Picking a candidate from crystals of three elements with a given longitudinal speed of sound

We have 12 crystals of three elements and want the one whose longitudinal speed of sound is 5.094 km/s, give or take 0.100 km/s. Each candidate is calculated separately with MACE-MPA-0 in MACE.

Earlier calculations give the following mean nearest-neighbour distances for the candidates:

```
candidate           mean nearest-neighbour distance (Å)
Ni3RuSi8 (P4/mmm)                                  2.36
Ni2GeP (P-6m2)                                     2.38
Mg4ZnO5 (I4/m)                                     2.12
ZrNi2Sn (P6_3/mmc)                                 2.61
Ge3Se2S (P-3m1)                                    2.78
MoSiGe (C2/m)                                      2.61
Zr2CN (P4/mmm)                                     2.32
YAl3N4 (Cmmm)                                      2.09
CoNiW2 (Pmmm)                                      2.64
Zr2V3Ni (R-3m)                                     2.69
TaNb5O15 (P1)                                      1.94
Ti2Co3Pt3 (R-3m)                                   2.67
```

Looking at earlier results for crystals of three elements, the ones with a larger mean nearest-neighbour distance mostly show a lower longitudinal speed of sound, so the mean nearest-neighbour distance serves as a guide in the choice. First up is Zr2CN, with a longitudinal speed of sound of 8.488 km/s. That is too high, so the next candidate should have a larger mean nearest-neighbour distance: Ge3Se2S, with 2.78 Å. It gives 4.568 km/s. Fitting a straight line to the last two results gives a mean nearest-neighbour distance of about 2.72 Å. The remaining candidate closest to that is Zr2V3Ni (2.69 Å), and it comes out at 5.037 km/s. So this crystal is the one, found after three runs.